# Density among crystals of three elements

The task is to find, among 9 crystals of three elements, one with a density of 3.56 g/cm³, within 0.20 g/cm³. Candidates are calculated one by one with r2SCAN+D3(BJ) in the unnamed plane-wave code.

The mean atomic mass is known for all of them. It is listed below.

```
candidate  structure  mean atomic mass (u)
Sc2Zr2O7       Fd-3m                 34.94
KLiSe         P4/nmm                 41.67
Ga3InSe4        P3m1                 79.98
Si3CO8          C2/m                 18.69
WTeSe         P6_3mc                130.14
Zr3HfO8        P-4m2                 48.35
Pt3Te4Se2       C2/m                139.29
HfGeO4        P6_3mc                 52.52
LiZrTa      P6_3/mmc                 93.04
```

Earlier data on crystals of three elements help here. Those with a higher mean atomic mass tend to have a higher density. So the mean atomic mass points to the next candidate. For Ga3InSe4, the first candidate, the calculation gives 5.17 g/cm³. Too high. Next comes a crystal with a lower mean atomic mass, HfGeO4 (52.52 u). Result: 3.47 g/cm³. That is close enough to 3.56 g/cm³. This crystal is the answer.